Using PET-OMAD-S in UPET 0.3.1, we search for the share of N replaced by As at which ZrN (rock salt) has a volume per atom of 14.17 Å³, to within 0.40 Å³. Calculations are available only at 0, 25, 50, 75 and 100 %.

Starting at 75 %, we obtain 17.98 Å³. The result lies above the target. To establish the direction, a second run at 100 % is needed, and it gives 19.72 Å³. A straight line through the last two runs reaches the target at about 20 %. The nearest available setting, 25 %, gives 14.04 Å³. With this, the search for 14.17 Å³ is complete after three runs.

In order of execution, the runs are as follows.

<table>
<tr><th>share replaced (%)</th><th>volume per atom (Å³)</th></tr>
<tr><td>75</td><td>17.98</td></tr>
<tr><td>100</td><td>19.72</td></tr>
<tr><td>25</td><td>14.04</td></tr>
</table>